At which pressure does the lattice parameter a of CaO (rock salt) come to 4.75 Å, within 0.01 Å? Calculations with rigid-ion Morse in LAMMPS answer this. Only the settings 0, 5, 10, 15 and 20 GPa can be run.

A first calculation at 0 GPa returns 4.77 Å. Status: too high. Because pressure usually shortens the lattice parameters, the search moves to 5 GPa, which yields 4.72 Å. The results for the adjacent settings 0 GPa and 5 GPa enclose 4.75 Å, yet each lies outside the tolerance. The closest result belongs to 0 GPa and amounts to 4.77 Å. Joining the two results by a straight line gives an estimate of about 2.0 GPa for the target.